At which strain along [11-20] under uniaxial stress does the transverse strain of CaTi4S8 (R-3m) reach -0.216 %, within 0.050 %? Calculations with PET-OMat-S in UPET answer this. The available runs use -2, -1, +1 and +2 %, and nothing lies in between.

Starting at -1 %, we find 0.232 %. The current result is too high. Since a crystal that is stretched in one direction usually shrinks across it, the next run moves to +2 %, which gives -0.473 %. The last two runs, joined by a straight line, point to about +0.9 %. At +1 %, the nearest available setting, we find -0.239 %. The search ends here, since the result matches -0.216 % within the tolerance.